# Identifying a candidate with the required shear modulus among crystals that contain tantalum

The aim is to find which of 10 crystals that contain tantalum has a shear modulus of 103.14 GPa, to within 5.00 GPa. The shear modulus is calculated for one candidate at a time with PET-OMat-S in UPET. The candidates and their formation energy, as obtained in earlier calculations, are tabulated below.

```json
[
  {"candidate": "TaCo6Mo", "structure": "P4/mmm", "formation energy (eV/atom)": -0.1285},
  {"candidate": "Mg2ScTa", "structure": "Pmm2", "formation energy (eV/atom)": 0.2486},
  {"candidate": "TaMnAl10", "structure": "P312", "formation energy (eV/atom)": -0.1449},
  {"candidate": "Ta2Nb3", "structure": "R-3m", "formation energy (eV/atom)": -0.0015},
  {"candidate": "TaMo2", "structure": "P4/mmm", "formation energy (eV/atom)": -0.1445},
  {"candidate": "TiTaAlRu", "structure": "Pmmm", "formation energy (eV/atom)": -0.3712},
  {"candidate": "TiTaW2", "structure": "P4mm", "formation energy (eV/atom)": -0.0187},
  {"candidate": "TaNb3PN3", "structure": "Pm", "formation energy (eV/atom)": -0.9012},
  {"candidate": "TaMnB2", "structure": "Amm2", "formation energy (eV/atom)": -0.5810},
  {"candidate": "TaW2Mo", "structure": "F-43m", "formation energy (eV/atom)": -0.1073}
]
```

Earlier results for crystals that contain tantalum show that those with a higher formation energy mostly have a lower shear modulus, and this guides the choice of candidates.

TaMnB2 is taken first, and its shear modulus is 176.11 GPa.

The result lies above the target. The next choice, TaCo6Mo, has a higher formation energy of -0.1285 eV/atom and gives 120.32 GPa.

A straight line through the two most recent results gives an estimated formation energy of 0.0108 eV/atom for the target. Ta2Nb3, whose formation energy of -0.0015 eV/atom is the nearest available, gives 20.37 GPa.

Drawing a straight line through the two latest results gives a formation energy of about -0.1067 eV/atom. TaW2Mo, with -0.1073 eV/atom, is the nearest of those remaining and gives 105.42 GPa.

The result is within tolerance of the target, which identifies this as the crystal sought.